## Searching crystals that contain selenium for a chosen density

Among 11 crystals that contain selenium, we look for one whose density is 6.1 g/cm³, give or take 0.1 g/cm³, using PBEsol in VASP to calculate one candidate after another.

We already have the mean atomic mass of each crystal, as listed here.

```
candidate            mean atomic mass (u)
Zn2Co2TeSeO2 (P3m1)                  60.9
NbCuSe3 (C2/m)                       78.7
WMoSe6 (P4mm)                        94.2
Hg3Pb2SeS4 (Imm2)                   122.3
CdAg2SiSe4 (I-4)                     84.0
Hg3Te2Se (C222)                     156.0
Mg3CdSeS3 (R3m)                      45.1
GaInTeSe (Ima2)                      97.8
Co4Se3S5 (R3)                        52.7
MgZn7Se2S6 (P3m1)                    52.0
Al4TeSeO2 (Fmm2)                     43.3
```

Within crystals that contain selenium, earlier results link a higher mean atomic mass to a higher density in most cases. That link steers the choice.

The search starts with NbCuSe3, whose density turns out to be 5.9 g/cm³.

The result lies below the target. We move to a crystal with a higher mean atomic mass, CdAg2SiSe4 (84.0 u), and get 5.6 g/cm³.

With CdAg2SiSe4, the result drifts away from the target instead of toward it, so factors besides mean atomic mass play a part. The search moves on. Since the result is too low, the search turns to WMoSe6, whose mean atomic mass is higher at 94.2 u. Its result is 4.7 g/cm³.

Against the rule of thumb, WMoSe6 takes us further from the target. The mean atomic mass is evidently not the only thing that counts, and the search continues. Since the result is too low, the search turns to Hg3Pb2SeS4, whose mean atomic mass is higher at 122.3 u. Its result is 6.9 g/cm³.

That is too high, so the next candidate should have a lower mean atomic mass: GaInTeSe, at 97.8 u. It gives 6.1 g/cm³.

That matches the target of 6.1 g/cm³ within the tolerance, so the search ends with this crystal.